To find the biaxial strain in the (0001) plane that brings the mean nearest-neighbour distance of ScAl2GaN4 (P3m1) to 1.9333 Å (tolerance 0.0009 Å), we ran a series of PBEsol calculations in VASP 6.6.1. Only the settings -1.5, -0.75, 0, +0.75 and +1.5 % are accessible in the present set of runs.

Our initial setting of -0.75 % gives 1.9216 Å. At this stage the result was too low. It is known that stretching a crystal usually moves its atoms apart, so 0 % was chosen next, giving 1.9262 Å. From a straight line through the two most recent points, the target lies at roughly +1.16 %. At +1.5 %, the closest setting available, we obtain 1.9352 Å. The runs at 0 % and +1.5 % bracket the target. An intermediate run at +0.75 % gives 1.9308 Å. Neither +0.75 % nor +1.5 %, which are neighbouring settings, gives a result within the tolerance, although the target of 1.9333 Å lies between their values. The closest result is that of +1.5 %, namely 1.9352 Å. A linear estimate between the two points gives about +1.18 %.

For completeness, the table below gives every run described above in chronological order.

| strain (%) | mean nearest-neighbour distance (Å) |
|---|---|
| -0.75 | 1.9216 |
| 0 | 1.9262 |
| 1.5 | 1.9352 |
| 0.75 | 1.9308 |